Among 9 crystals of space group R-3m, one with a volume per atom of 13.986 Å³ within 0.500 Å³ is sought. Candidates are calculated one after the other with PET-MAD-S 1.6 using UPET 0.3.1.

Each candidate is listed below together with its mean atomic mass, which is already known.

| candidate | mean atomic mass (u) |
|---|---|
| Ru2SiGe | 75.7 |
| CoCuSi4 | 39.1 |
| TlBiSe2 | 142.8 |
| V3Bi2 | 114.2 |
| YTaC2 | 73.5 |
| TiCu | 55.7 |
| YZr2 | 90.5 |
| ZrNb3N4 | 53.2 |
| PdRh | 104.7 |

Earlier results for crystals of space group R-3m show that those with a higher mean atomic mass mostly also have a larger volume per atom. This tendency guides the choice of candidates here.

For YZr2, the first crystal considered, the volume per atom comes out as 26.019 Å³. To lower the result, a candidate with a lower mean atomic mass is selected, namely ZrNb3N4 (53.2 u). It yields 11.129 Å³. A linear estimate from the last two results puts the target near a mean atomic mass of 60.4 u. The closest remaining candidate is TiCu (55.7 u), which yields 14.068 Å³. With this result, the crystal sought has been found, the target of 13.986 Å³ having been met after three runs.